# Which of the crystals that contain indium has the wanted longitudinal speed of sound

The task: among 9 crystals that contain indium, find a crystal with a longitudinal speed of sound of 3.995 km/s, within 0.080 km/s. SevenNet 0.13.0 with SevenNet-l3i5 calculates one candidate after another.

For each candidate, the mean nearest-neighbour distance is already known from earlier calculations:

\begin{tabular}{lrr}
\hline
candidate & structure & mean nearest-neighbour distance (Å) \\
\hline
InAg2BS4 & I-4 & 2.1860 \\
Al2Ga2InSb5 & C2 & 2.7065 \\
Al10GaInAs12 & Amm2 & 2.4894 \\
InPd & CsCl type & 2.8657 \\
NaMn2InS4 & I-42m & 2.4803 \\
LiInTe2 & R-3m & 3.0269 \\
Lu3In2N5 & C2/m & 2.3553 \\
ScIn3N4 & P3m1 & 2.1546 \\
In3SbP2 & I-4m2 & 2.6493 \\
\hline
\end{tabular}

Earlier results for crystals that contain indium guide the search. In these crystals, the longitudinal speed of sound is mostly lower when the mean nearest-neighbour distance is larger. The search starts with Al2Ga2InSb5, whose longitudinal speed of sound comes out as 3.474 km/s. The value falls short, so the search moves to a smaller mean nearest-neighbour distance. Al10GaInAs12, at 2.4894 Å, returns 5.166 km/s. Joining the last two results by a straight line, we expect the target at a mean nearest-neighbour distance of about 2.6397 Å. In3SbP2, at 2.6493 Å, lies nearest and gives 3.993 km/s. So the search ends here, with the crystal it looks for.